**Selecting from crystals that contain tin by formation energy**

Among 9 crystals that contain tin, we look for a formation energy of -1.128 eV/atom within 0.070 eV/atom, computing each candidate with PBEsol in Quantum ESPRESSO. Each candidate comes with a known mean atomic mass, as listed here:

| candidate | structure | mean atomic mass (u) |
|---|---|---|
| SnC2O6 | C2 | 27 |
| Ge3SnS4 | Cmmm | 58 |
| HfSi2Ge2Sn3O16 | P1 | 41 |
| Ge3Sn | P-6m2 | 84 |
| TiSnPb2O6 | Imm2 | 68 |
| Au2PdSn3 | R-3c | 143 |
| Nb6GaSn | Pm-3 | 93 |
| CdSnH2O4 | Pm | 37 |
| Pd3Sn2Sb2 | Cm | 114 |

Earlier results for crystals that contain tin show that those with a higher mean atomic mass mostly have a higher formation energy. This guides the choice of the next candidate.

We start with Ge3SnS4. The calculation gives -0.315 eV/atom.

Since the result is too high, we go to a lower mean atomic mass: SnC2O6, at 27 u, gives -1.148 eV/atom.

This crystal matches the target of -1.128 eV/atom, and the search stops after two runs.